Screening crystals that contain calcium for a specified volume per atom

Which of 11 crystals that contain calcium has a volume per atom of 23.18 Å³, within 0.80 Å³? The volume per atom is calculated with PBE in the unnamed code, one candidate at a time. Each candidate is listed with its known mean atomic mass:

| candidate | structure | mean atomic mass (u) |
|---|---|---|
| Ca2Be4AsP3 | Cm | 28.4 |
| Ca3Cu2HgO6 | P2/m | 45.3 |
| CaNi2Se4 | spinel | 67.6 |
| CaTi2PbSeO5 | Amm2 | 50.2 |
| NaCa2OsO6 | Fm-3m | 38.9 |
| SrCaHf2O6 | I-42m | 58.1 |
| CaLiY6 | P-6m2 | 72.6 |
| CaEu | WC type | 96.0 |
| Ca2TaTlO6 | P4/mmm | 56.1 |
| Ca2Be4As3P | Cm | 37.2 |
| Ca3Hg2 | P4/mbm | 104.3 |

Within crystals that contain calcium, earlier results show mean atomic mass and volume per atom mostly rising together, a higher mean atomic mass with a larger volume per atom. This guides the search. The search starts with SrCaHf2O6, which gives 13.59 Å³. The value falls short of the target, so the next candidate has a higher mean atomic mass. CaLiY6, at 72.6 u, gives 32.30 Å³. The last two results, joined by a straight line, suggest a mean atomic mass of about 65.5 u. The nearest candidate still available is CaNi2Se4 at 67.6 u. It gives 22.73 Å³. That is close enough to the target, and this crystal is the one looked for.